### The density of crystals of three elements and a search for a target value

Here the question is which of 15 crystals of three elements has a density of 5.26 g/cm³, within 0.40 g/cm³. To answer it, I calculate the density with PBEsol in VASP, one crystal at a time. The mean atomic mass of each candidate is already known and is listed below.

| candidate | mean atomic mass (u) |
|---|---|
| Ge2SnSe3 (Cm) | 83.48 |
| ZnCdF4 (Cmmm) | 42.30 |
| Co2Ni2Pt (R3m) | 86.07 |
| NbZnNi2 (P4/mmm) | 68.92 |
| HfPbO3 (I4/m) | 86.74 |
| Cu5AuSn2 (Amm2) | 94.02 |
| TiNbCu4 (F-43m) | 65.83 |
| SmMn2Si2 (I4/mmm) | 63.28 |
| InCuPd2 (Heusler) | 97.80 |
| CdCoO2 (P3m1) | 50.84 |
| CeNi2As2 (I4/mmm) | 81.47 |
| Cr2HgS4 (spinel) | 61.83 |
| Ag2AuBi2 (Cmce) | 166.13 |
| CaMg4Sc (F-43m) | 30.38 |
| Si14GeC (P-42m) | 29.86 |

Earlier results for crystals of three elements show that those with a higher mean atomic mass mostly have a higher density. I use this to guide my choice.

First I calculate SmMn2Si2, which gives 6.71 g/cm³. That is too high, so I turn to a crystal with a lower mean atomic mass: CdCoO2, whose mean atomic mass is 50.84 u. It gives 6.29 g/cm³. The result lies above the target. Next I take CaMg4Sc, with a lower mean atomic mass of 30.38 u, and obtain 2.01 g/cm³. Fitting a straight line through the two latest results, I estimate a mean atomic mass of about 45.92 u. No remaining crystal is closer than ZnCdF4, with 42.30 u, which gives 5.22 g/cm³. This crystal meets the requirement, so no further candidates need to be checked.